This page records a search for the share of N replaced by P that brings the effective hole mass of Li3N (P6/mmm) to 0.92 mₑ (tolerance 0.03 mₑ), using PBEsol as implemented in VASP 6.6.1. Runs can be carried out at 0, 33.3, 66.7 and 100 % and at no other settings.

The value obtained at 0 %, the starting point, is 1.35 mₑ. With the first run at the outermost setting and its value too high, only settings on the opposite side are left to consider. The next run, at 33.3 %, gives 1.10 mₑ. The last two runs, joined by a straight line, point to approximately 57 %. At 66.7 %, the closest available setting, the value is 0.93 mₑ. The tolerance is satisfied with this run, which concludes the search after three runs.

For reference, the runs are summarised below in the order of their execution.

| share replaced (%) | hole mass (mₑ) |
|---|---|
| 0 | 1.35 |
| 33.3 | 1.10 |
| 66.7 | 0.93 |